The share of Be replaced by Al that brings BeRh (CsCl type) to a chosen volume per atom

The goal is to find the share of Be replaced by Al at which the volume per atom of BeRh (CsCl type) comes to 10.25 Å³, give or take 0.10 Å³. The tool for this is LDA, run in Quantum ESPRESSO. The calculations could be run only at 0, 33.3, 66.7 and 100 %.

The first run, at 100 %, gives 12.84 Å³. The first result, from an end of the range, was too high. All remaining settings lie on one side of it. The next choice is 33.3 %. That run returns 11.15 Å³.

The value moved toward the target but did not reach it. The next run, at 0 %, goes further. It gives 10.20 Å³. The value falls within the tolerance. With three runs, the search is complete. An exact 10.25 Å³ would lie at about 1.8 %, if we interpolate between the runs.

The runs are gathered in the table that follows. Their order matches the order in which they were made.

```
share replaced (%)  volume per atom (Å³)
100                                12.84
33.3                               11.15
0                                  10.20
```